At which biaxial strain in the (0001) plane does the mean nearest-neighbour distance of LiAlO2 (R-3m) reach 1.984 Å, within 0.002 Å? This is answered here by calculations with PBE+D3(BJ) in Quantum ESPRESSO. Calculations are available only at the following settings: -1, 0, +1 and +2 %.

The search starts at 0 %, and the value there is 1.961 Å. The value so far is too low. Since stretching a crystal usually moves its atoms apart, the next setting to try is +1 %, which gives 1.972 Å. Drawing a straight line through the last two points gives about +2.1 % for the target. The nearest setting we can use is +2 %. It gives 1.983 Å. This meets the target within the tolerance, and the search stops after three runs.